The task is to find, among 11 crystals that contain osmium, a crystal whose mean nearest-neighbour distance is 2.6612 Å. A deviation of 0.0400 Å is allowed. The calculations use SevenNet-0 in SevenNet 0.13.0, one crystal after another. The mean atomic mass is known in advance for each crystal. Here are the values.

```
candidate  structure  mean atomic mass (u)
Mg2OsH6        Fm-3m                 27.21
Os2As2O7       Fd-3m                 58.39
OsRe2B2       P4/mbm                116.85
ZrOs       CsCl type                140.73
CaOsSeO2      P4/mmm                 68.26
Os2Sb2O7       Fd-3m                 66.91
LiOsO3           R3c                 49.03
TiOs       CsCl type                119.05
HfOs       CsCl type                184.36
OsB2            Pmmn                 70.62
Sr3ZrOsO7       I4mm                 54.69
```

To choose, we look at earlier results for crystals that contain osmium. There, a larger mean nearest-neighbour distance mostly goes with a higher mean atomic mass.

Start with OsB2. Its mean nearest-neighbour distance is 1.9425 Å.

Too low. We move to a higher mean atomic mass and choose HfOs (184.36 u). This gives 2.8234 Å.

We are too high. A crystal with a lower mean atomic mass should help. ZrOs has 140.73 u and gives 2.8521 Å.

For ZrOs the value moved the wrong way. The rule of thumb fails here. The mean atomic mass alone does not decide the result. We continue. We are too high. A crystal with a lower mean atomic mass should help. OsRe2B2 has 116.85 u and gives 2.1478 Å.

By a linear estimate, the target needs a mean atomic mass of about 134.26 u. The nearest crystal left is TiOs, with 119.05 u. Its value is 2.6830 Å.

This matches the target of 2.6612 Å, so this crystal is the answer.